Calculations with PBE+D3(BJ) in GPAW are made for one candidate at a time, to find which of 13 crystals of two elements has a minimum direct gap of 7.48 eV within 0.30 eV. Prior to these calculations, the structures had been relaxed with r2SCAN. For every candidate, the mean atomic mass is already available, as listed below.

```
candidate    structure  mean atomic mass (u)
CaCl2             Pnnm                    37
KCl          rock salt                    37
CdSb2           Pna2_1                   119
SnO2            P3_121                    50
SiO2             I-42d                    20
Ca3P4             Fdd2                    35
ZnO           P4_2/mnm                    41
BeF2            P6_222                    16
MgSe       zinc blende                    52
SiO2            P6_222                    20
BeO           P4_2/mnm                    13
In2O3             R-3c                    56
Bi2O3           P2_1/c                    93
```

Among crystals of two elements, a smaller minimum direct gap is mostly seen where the mean atomic mass is higher, according to earlier results. This guides the selection.

A minimum direct gap of 2.50 eV is obtained for the first candidate, Bi2O3. Too low a value is obtained, so the search moves to a lower mean atomic mass. For CaCl2, with 37 u, the result is 5.45 eV. The result falls short of the target, and a candidate with a lower mean atomic mass is therefore chosen, namely BeO (13 u). It yields 7.29 eV. This crystal matches the target of 7.48 eV, and the search is stopped.